At which biaxial strain in the (001) plane does the density of Si2N2O (Cmc2_1) come to 2.852 g/cm³, within 0.009 g/cm³? This is determined from PET-MAD-S 1.6 calculations carried out in UPET 0.3.1. Within the present scheme, calculations are possible exclusively at -2.4, -1.6, -0.8 and 0 %.

The first run, at −2.4 %, gives 2.925 g/cm³. The current value is too high. It is known that stretching a crystal usually lowers its density. The search therefore moves to −1.6 %, which yields 2.879 g/cm³.

A linear estimate from the last two runs gives about −1.13 %. Since −0.8 % is the nearest available setting, it is used next, yielding 2.836 g/cm³. Neither −1.6 % nor −0.8 % gives a result within the tolerance, although they are neighbouring settings and the target, 2.852 g/cm³, lies between their results. The closest result is 2.836 g/cm³, for −0.8 %. A linear estimate places the target at about −1.10 %.

The runs described above are listed below in the order in which they were performed.

```
strain (%)  density (g/cm³)
−2.4                  2.925
−1.6                  2.879
−0.8                  2.836
```